### Determination of the biaxial strain in the (001) plane at which Sr2RuO4 (I4/mmm) attains a prescribed volume per atom

The biaxial strain in the (001) plane at which the volume per atom of Sr2RuO4 (I4/mmm) reaches 13.808 Å³, within 0.020 Å³, is determined from calculations with MACE-MPA-0 in MACE. Only the settings -1.6, -0.8, 0, +0.8 and +1.6 % could be sampled in the runs.

A first run at 0 % gives 14.056 Å³. It is known that stretching a crystal usually gives it more volume. With the value so far too high, -0.8 % was therefore calculated next, giving 13.936 Å³. The straight line through the two latest values crosses the target at roughly -1.65 %. Accordingly, -1.6 % is chosen as the nearest available setting, and 13.815 Å³ is obtained. This is within the tolerance of the target, 13.808 Å³, and the search was ended after three runs.